We are looking for a crystal among 11 crystals of space group P-6m2 whose volume per atom is 18.98 Å³, to within 0.40 Å³. Each candidate is calculated with PBE+D3(BJ) in the unnamed plane-wave code, one after the other.

The following table lists the mean atomic mass of each candidate, known before the search.

| candidate | mean atomic mass (u) |
|---|---|
| Al4B4AsP3N4 | 23.44 |
| NbSeS | 67.98 |
| TaMoSe2S2 | 83.16 |
| AlB7N8 | 13.42 |
| TaWSe4 | 113.45 |
| WMoO4 | 57.30 |
| AlBPN | 20.69 |
| InB5N6 | 21.08 |
| TaMo2SnS8 | 62.34 |
| VReTe2S2 | 92.75 |
| WMo3Se8 | 91.95 |

Earlier results for crystals of space group P-6m2 show that those with a higher mean atomic mass mostly have a larger volume per atom. We use this to guide the choice of candidates.

We started with AlB7N8, which gives 9.94 Å³. That is too low, so the next candidate should have a higher mean atomic mass. We chose WMo3Se8, whose mean atomic mass is 91.95 u, and it gives 19.76 Å³. The last two results define a straight line that reaches the target at a mean atomic mass of about 85.71 u. Among those left, TaMoSe2S2 is closest (83.16 u), and its result is 19.23 Å³. The result lies close enough to 18.98 Å³, which makes this crystal the one we wanted. The search ended after three runs.